This section follows a search for the biaxial strain in the (001) plane that brings the minimum direct gap of KBaZrNbO6 (F-43m) to 4.236 eV, with a tolerance of 0.006 eV, based on HSE06@PBE runs in GPAW 26.7.0. The crystal structures used here had been relaxed beforehand with PBEsol. Runs are available at -0.8, 0, +0.8 and +1.6 % and at no other settings, which means the setting in question can only be one of these.

The search begins at 0 %, where the result is 4.219 eV. As the result is too low and the direction of change is not yet known, the next run is placed at +0.8 %, which yields 4.170 eV. Since the result moved away from the target, the search turns to the other side, at -0.8 %, where the value is 4.233 eV. This lies within the tolerance, so the search ends here after three runs.